The question is which biaxial strain in the (001) plane gives SnO (P4/nmm) a band gap of 0.33 eV, within 0.03 eV. It is answered by calculations with PBE+D3(BJ), carried out in VASP. Calculations are available only at the following settings: 0, +1.2, +2.4 and +3.6 %.

Starting at 0 %, the result is 0.00 eV.

The search proceeds to +2.4 % and obtains 0.34 eV. This follows from the first run, made at the edge of the range, having returned too low a value, which left only one side to explore.

This value is acceptable, being within the tolerance, and the search concludes with two runs in all.